**Finding the strain along [11-20] under uniaxial stress that gives Ta2Al3Co (R-3m) a target volume per atom**

The goal is the strain along [11-20] under uniaxial stress that brings the volume per atom of Ta2Al3Co (R-3m) to 14.77 Å³, within 0.01 Å³. We calculate with SevenNet-l3i5 in SevenNet 0.13.0. For this question, the data set offers runs at -0.5, 0, +0.5 and +1 % and nowhere else.

A first run at 0 % returns 14.70 Å³. So far the result is too low. Because stretching a crystal usually gives it more volume, the next run uses +1 % and obtains 14.77 Å³. The target, 14.77 Å³, is reached within the tolerance, and the search stops.